The search covers 14 crystals that contain silicon, with the goal of a formation energy of −2.869 eV/atom to within 0.100 eV/atom. Candidates are calculated one by one with PBEsol as implemented in GPAW 26.7.0.

The table below lists the volume per atom of each candidate, taken from earlier calculations.

```
candidate	structure	volume per atom (Å³)
TiMnSi2Pb2	C2/m	19.14
ZrTiSi2	Pmc2_1	16.02
ZrSi3O8	C2/m	9.02
ZrSi2GeO8	C2	16.89
CaMgSi2O6	R-3	11.26
VW2Si6	Immm	13.15
SiGeSn2	Pmm2	27.58
Zr3Si3N8	R3	11.64
SiGeO4	C222_1	14.46
SiO2	I4/mmm	17.92
Zr3Cu3PdSi2	P-62m	15.64
Si2Ge4SnPb	Fmm2	25.42
Ir4Si3Ge	Pm	14.38
W2Si	P-31m	17.49
```

Among crystals that contain silicon, a larger volume per atom has mostly gone with a higher formation energy in earlier results, and the search makes use of this.

The calculation for W2Si, the first candidate, gives 0.560 eV/atom.

Because the last result is too high, the search moves to a crystal with a smaller volume per atom, namely ZrSi3O8 (9.02 Å³). The result is −2.783 eV/atom.

Since this result is within the tolerance of the target value, the search among the candidates is complete.